Tuning the volume per atom of Al2CdS4 (I-4) by uniaxial strain along x

The aim is to find the uniaxial strain along x that brings the volume per atom of Al2CdS4 (I-4) to 22.61 Å³, to within 0.03 Å³. Each run is a calculation with PBEsol in the unnamed plane-wave code. Calculations are available only at 0, +0.75, +1.5, +2.25 and +3 %.

A first run at +0.75 % yields 22.28 Å³. So far the value is too low. It is known that stretching a crystal usually gives it more volume, and this points to +1.5 % as the next setting. The calculation there gives 22.44 Å³. By a linear estimate from the last two runs, the target lies at about +2.30 %. The closest setting that can be used is +2.25 %, and it gives 22.61 Å³. Since the value is now within the tolerance, no further runs are needed. The search took three runs in all.